### Searching sheets that contain selenium for a target density of states near the Fermi level

The question here is which of 12 sheets that contain selenium has a density of states near the Fermi level of 0.45 states/eV per atom, within 0.01 states/eV per atom. The density of states near the Fermi level is calculated with PBE+D3(BJ) in VASP, one candidate at a time.

Earlier calculations give the mean nearest-neighbour distance for every candidate, as shown in the following table.

```
candidate                      form  mean nearest-neighbour distance (Å)
NbW3Se3S5              single layer                                 2.45
HfTiTe2Se2                 2 layers                                 2.66
PtTeSe                     5 layers                                 2.61
ZrSnSe4                    3 layers                                 2.70
Bi3Se4                 single layer                                 2.90
PtSe2                      5 layers                                 2.52
NbSeO                      2 layers                                 2.26
ZrSnTe2Se2                 2 layers                                 2.78
Pt2TeSe     turned 180°, Se over Te                                 2.53
TaWSeS3                single layer                                 2.45
Ta2SnSe6                   2 layers                                 2.64
TaMo3Te7Se             single layer                                 2.72
```

Earlier results for sheets that contain selenium show that those with a larger mean nearest-neighbour distance mostly have a lower density of states near the Fermi level. This guides the choice of the next candidate.

We start with Ta2SnSe6. Its density of states near the Fermi level is 0.32 states/eV per atom. Too low. Moving to a smaller mean nearest-neighbour distance, the search takes Pt2TeSe, at 2.53 Å, which returns 0.45 states/eV per atom. This crystal is the one the search was for. It took two runs to find it.